Identification of a crystal with a given longitudinal speed of sound among crystals of space group P3m1

One of 10 crystals of space group P3m1 is to be identified whose longitudinal speed of sound comes to 4.572 km/s, within 0.100 km/s. The candidates are calculated in turn with PBEsol in the unnamed plane-wave code. The mean nearest-neighbour distance of each candidate is known from earlier calculations and is listed in the following table.

| candidate | mean nearest-neighbour distance (Å) |
|---|---|
| WMoSiGe | 2.51 |
| SiSnC2 | 1.95 |
| AlIn5As3P3 | 2.54 |
| V3WSi2C2 | 2.16 |
| MgZn5Te5S | 2.56 |
| AlB2SbAs2 | 2.20 |
| RbK2Nb3O9 | 2.07 |
| NbW2CN2 | 2.17 |
| Al3GaIn2P6 | 2.39 |
| Ga2In4As3P3 | 2.48 |

Within crystals of space group P3m1, those with a larger mean nearest-neighbour distance have in earlier results mostly shown a lower longitudinal speed of sound. The next candidate is chosen with this in mind.

SiSnC2 is calculated first and gives 7.745 km/s. This is too high, so a crystal with a larger mean nearest-neighbour distance is taken next: WMoSiGe, with a mean nearest-neighbour distance of 2.51 Å. It gives 5.879 km/s. The value lies above the target. Choosing a larger mean nearest-neighbour distance, the next candidate is MgZn5Te5S at 2.56 Å, giving 3.828 km/s. By a linear estimate, the target corresponds to a mean nearest-neighbour distance of about 2.54 Å. The candidate nearest to this, AlIn5As3P3 at 2.54 Å, yields 4.620 km/s. This crystal is therefore the one sought, and the search ends.